PBEsol calculations in the unnamed plane-wave code locate the thickness of a film with (110) faces that gives SrCaTe2 (P4/mmm) a mean nearest-neighbour distance of 3.1862 Å, within 0.0007 Å. We can run calculations only at 9.7, 12.9, 16.2 and 19.4 Å.

At 16.2 Å, the first run yields 3.1810 Å. The value falls short of the target. A single run gives no direction, so we try 9.7 Å next and get 3.1725 Å.

The direction is wrong. A run on the other side, at 19.4 Å, yields 3.1862 Å. That meets the target of 3.1862 Å within the tolerance, and the search stops.